Which of 8 crystals of space group Pmn2_1 that contain antimony has a density of 8.57 g/cm³, within 0.04 g/cm³? We answer this by calculating one candidate at a time with PBE in the unnamed code.

We already know the mean atomic mass of all candidates, as listed here.

| candidate | mean atomic mass (u) |
|---|---|
| FeAgSnSb | 101 |
| GaCoAgSb | 90 |
| AgPtSnSb | 136 |
| InCoCuSb | 90 |
| NiAgSnSb | 102 |
| InCoAgSb | 101 |
| MgCoAgSb | 78 |
| AlCoAgSb | 79 |

The choice is guided by earlier results for crystals of space group Pmn2_1 that contain antimony. In those, crystals with a higher mean atomic mass mostly show a higher density.

We begin with InCoAgSb. Result: 8.22 g/cm³. That is too low, so a crystal with a higher mean atomic mass is next: NiAgSnSb, with a mean atomic mass of 102 u. It gives 8.45 g/cm³. The value falls short of the target. A candidate with a higher mean atomic mass is AgPtSnSb (136 u), and its result is 10.40 g/cm³. The search ran for three runs and did not find the wanted crystal. Both the rule that steered it and the results so far call for a mean atomic mass between 102 u and 136 u. The list of untried candidates contains no crystal with a mean atomic mass in that range. The closest result was that of NiAgSnSb, 8.45 g/cm³.